## Setting the lattice parameter c of TaAs (I4_1md) through the share of As replaced by P

For TaAs (I4_1md), a lattice parameter c of 11.7206 Å is wanted, within 0.0200 Å. The share of As replaced by P that gives it is found from PBE calculations in the unnamed plane-wave code. Runs are possible only at 0, 25, 50, 75 and 100 %.

At 50 %, a first value of 11.5586 Å is obtained.

Too low a value is obtained. One run does not show the direction. A second run is therefore made at 0 %, with 11.7247 Å.

The result is close enough to 11.7206 Å, and the search is complete.